The band gap of crystals that contain potassium and the search for a target value

Sought: a crystal among 13 crystals that contain potassium with a band gap of 3.343 eV, to within 0.300 eV. Calculations use HSE06@PBE in GPAW, one candidate after another. The structures used here had earlier been relaxed with PBE.

Already available for each candidate is its mean atomic mass, as follows.

```
candidate                 mean atomic mass (u)
KLi7O4 (P-43m)                              13
KTl2MoF6 (Fm-3m)                            66
KMgF3 (cubic perovskite)                    24
K2TaAsO6 (Fm-3m)                            43
RbK3Cd4Cl12 (Im-3m)                         54
KAs4ClO6 (P6/mmm)                           39
KSrCl3 (P4/mbm)                             47
RbKSn2O3 (R-3m)                             59
KPd2O3 (R-3m)                               50
KCaF3 (cubic perovskite)                    27
KYTaBiO6 (P4mm)                             61
RbK3Pd6Te8 (C2)                            103
KLiTaNbO6 (C2)                              42
```

Earlier results for crystals that contain potassium show that those with a higher mean atomic mass mostly have a smaller band gap, and this guides the choice.

1. First up is RbK3Pd6Te8, with a result of 0.895 eV.
2. That is too low, so a crystal with a lower mean atomic mass comes next: KTl2MoF6, with 66 u. It gives 1.929 eV.
3. The last two results, joined by a straight line, suggest a mean atomic mass of about 15 u. Among the remaining crystals, KLi7O4 at 13 u is closest. It gives 5.451 eV.
4. The result is too high. Next is KCaF3, whose mean atomic mass is higher at 27 u, and it gives 8.253 eV.
5. The result for KCaF3 moved away from the target, against the rule of thumb, so mean atomic mass is not all that counts. The search goes on. Since the value is too high, KYTaBiO6 follows, with its higher mean atomic mass of 61 u. The result is 3.119 eV.

This crystal meets the target within the tolerance, which ends the search.